## Searching among crystals that contain strontium for a given shear modulus

The problem is to find which of 15 crystals that contain strontium has a shear modulus of 22 GPa, within 2 GPa. The shear modulus is calculated with MACE-MPA-0 in MACE 0.3.16, for one candidate at a time.

We begin from the values of formation energy found in earlier calculations, which are given for each candidate in the table.

\begin{tabular}{lrr}
\hline
candidate & structure & formation energy (eV/atom) \\
\hline
BaSrTa2O6 & P4/mmm & -3.0050 \\
SrTiAl2O6 & P-3m1 & -2.9173 \\
Sr2SnPbO6 & C2/m & -2.1228 \\
Sr2SbPO6 & Fm-3m & -2.2171 \\
Sr2Hf3PbO9 & P4/mmm & -3.2515 \\
SrGa2O4 & Cc & -2.3809 \\
Sr3Al2O6 & I4/mmm & -3.0385 \\
Sr2SnPbO6 & P4/mmm & -2.0430 \\
SrPbO2 & P-3m1 & -1.9161 \\
SrZrRu2Si2 & P4mm & -0.5916 \\
Sr2SnBiP2 & P4mm & -0.7144 \\
SrCd2Bi2 & P-3m1 & -0.3897 \\
SrHfSe3 & cubic perovskite & -1.4509 \\
SrCaZr2Nb4O16 & C2 & -3.0365 \\
SrHfCO & P3m1 & -1.5132 \\
\hline
\end{tabular}

The choice is guided by a tendency seen in earlier results for crystals that contain strontium: a higher formation energy mostly goes with a lower shear modulus.

1. For Sr2SnPbO6 (P4/mmm), the first candidate, the shear modulus is found to be 71 GPa.
2. Too high a value calls for a higher formation energy. The next candidate is SrCd2Bi2, at -0.3897 eV/atom, and it yields 7 GPa.
3. From a linear estimate based on the last two results, the target should lie at a formation energy of about -0.7772 eV/atom. The nearest candidate left is Sr2SnBiP2 (-0.7144 eV/atom), which gives 10 GPa.
4. A linear estimate from the last two results places the target near a formation energy of -2.0132 eV/atom. The closest remaining candidate is SrPbO2, with -1.9161 eV/atom. It yields 25 GPa.
5. The last two results suggest, on a straight line, a formation energy of about -1.6758 eV/atom. We therefore calculate SrHfCO, whose formation energy of -1.5132 eV/atom is the closest remaining, and obtain 23 GPa.

The result matches the target of 22 GPa within the tolerance, so this is the crystal we were looking for.